# Searching among films with (11-20) faces for a particular ionisation energy

My aim was a crystal with an ionisation energy of 6.2 eV, within 0.1 eV, chosen from 14 films with (11-20) faces. I calculated each candidate's ionisation energy in turn with HSE06 in VASP 6.6.1. All structures were first relaxed with PBE, and the calculations start from those.

Before choosing, it helps to look at the band gap of the candidates, which earlier calculations have already supplied. The table below gathers them.

| candidate | crystal structure | film | band gap (eV) |
|---|---|---|---|
| SnPbTeS(11-20) | R3m | 4.4 Å | 1.8 |
| Hg2TeSe(11-20) | P3m1 | 9.1 Å | 1.3 |
| MgCd2Te3(11-20) | P3m1 | 9.3 Å | 2.5 |
| SnPb2Se2S(11-20) | P3m1 | 8.6 Å | 1.5 |
| BaCd2TeC(11-20) | P3m1 | 8.8 Å | 1.2 |
| Al2TeC(11-20) | – | 7 Å, Te at the surface | 1.5 |
| Cd2TeSe(11-20) | P3m1 | 4.5 Å | 2.9 |
| HgCdSe2(11-20) | P3m1 | 8.8 Å | 1.8 |
| AlCuO2(11-20) | P6_3/mmc | 7.2 Å | 2.9 |
| AlGaSbAs(11-20) | R3m | 8.5 Å | 1.5 |
| GaIn2As3(11-20) | P3m1 | 4.3 Å | 2.2 |
| Al5As3P2(11-20) | R3m | 8.0 Å | 1.9 |
| Cs2O(11-20) | R-3m | 6.4 Å | 1.4 |
| CrCuS2(11-20) | R3m | 7.0 Å | 0.9 |

Earlier results for films with (11-20) faces show that those with a larger band gap mostly have a higher ionisation energy, and I used this to guide my choice.

First up is MgCd2Te3(11-20), with an ionisation energy of 6.0 eV.

Falling short of the target, I turned to a crystal with a larger band gap, Cd2TeSe(11-20) at 2.9 eV. It gives 6.3 eV.

This crystal fits the target of 6.2 eV, and I stopped there after two runs.